The search concerned CoNiGe2 (Pmc2_1): at which biaxial strain in the (100) plane would its strain normal to the plane be -1.2 %, within 0.2 %? It was carried out with PET-OMat-S in UPET. Only the settings -1.5, -0.75, +0.75 and +1.5 % were open to calculation.

The search began at -0.75 %, where the value came out at 1.3 %. The current result was too high. As a crystal that is stretched in a plane usually gets thinner across it, the setting was moved to +1.5 %, where the value came out at -2.3 %. The last two runs, joined by a straight line, pointed to about +0.81 %. The next run was therefore made at +0.75 %, the nearest setting available, and gave -1.1 %. This lay within the tolerance of the target, and the search ended there after three runs.

For reference, every run of this search is collected below in chronological order.

| strain (%) | normal strain (%) |
|---|---|
| -0.75 | 1.3 |
| 1.5 | -2.3 |
| 0.75 | -1.1 |